Using r2SCAN+D3(BJ) in VASP, candidates from 8 single layers are calculated one after another until one has an effective hole mass of 0.52 mₑ, within 0.01 mₑ. For each candidate, the band gap from earlier calculations is as follows.

| candidate | band gap (eV) |
|---|---|
| ZrHf2Se6 | 0.91 |
| MgZnI4 | 2.53 |
| W4Se7S | 1.70 |
| ZrHf3Se3S5 | 1.07 |
| Mo4Se5S3 | 1.65 |
| GaInS3 | 2.67 |
| Hf3Se5S | 1.06 |
| W2SeS3 | 1.89 |

The choice is guided by earlier results for single layers: where the band gap is larger, the effective hole mass is mostly larger as well.

First: GaInS3, with an effective hole mass of 0.82 mₑ. The result exceeds the target, so the search moves to a smaller band gap: W4Se7S (1.70 eV) yields 0.42 mₑ. On a straight line through the last two points, the target lies near a band gap of 1.94 eV. W2SeS3 (1.89 eV) is nearest and yields 0.41 mₑ. The rule of thumb fails for W2SeS3, whose result moved off target. Since band gap is not all that counts, more candidates follow. To bring the value up, MgZnI4 follows, whose band gap of 2.53 eV is larger. Result: 0.52 mₑ. The match to 0.52 mₑ identifies this crystal as the one sought. Four runs were made in all.